# Pressure and the volume per atom of Cu3Au4PdSn4 (C2/m)

The question addressed here is at which pressure the volume per atom of Cu3Au4PdSn4 (C2/m) comes to 17.29 Å³, allowing a deviation of 0.04 Å³. Calculations with LDA, run in the unnamed plane-wave code, are used to answer it. The settings available for runs are 0, 1.5, 3 and 6 GPa, and each run uses exactly one of them.

The initial run is made at 0 GPa and gives 17.42 Å³. The result up to here was too high. Given that pressure lowers the volume per atom, the appropriate next setting was 3 GPa, and it gave 17.02 Å³.

A linear estimate from the last two runs places the target near 1.0 GPa, so the next run is made at the nearest available setting, 1.5 GPa. It yields 17.21 Å³. Between the neighbouring settings 0 GPa and 1.5 GPa the result passes the target of 17.29 Å³, but neither of them lands within the tolerance, and no setting satisfies the search. The nearest result belongs to 1.5 GPa, with 17.21 Å³. Interpolating linearly between the two gives an estimate of about 0.9 GPa.